**Finding the biaxial strain in the (001) plane at which HfCoWSi2 (I-4m2) reaches a given density**

At which biaxial strain in the (001) plane would the density of HfCoWSi2 (I-4m2) come to 10.2 g/cm³, within 0.1 g/cm³? This was determined by PET-OMat-S calculations in UPET. The workflow allowed runs at -1.5, 0, +1.5 and +3 % and at no other settings.

The first run, at 0 %, gave 10.5 g/cm³. Because stretching a crystal usually lowers its density, a result that was too high indicated which side to search next. The workflow ran +3 % and obtained 10.2 g/cm³. With the result within the tolerance around the target of 10.2 g/cm³, the search was complete after two runs.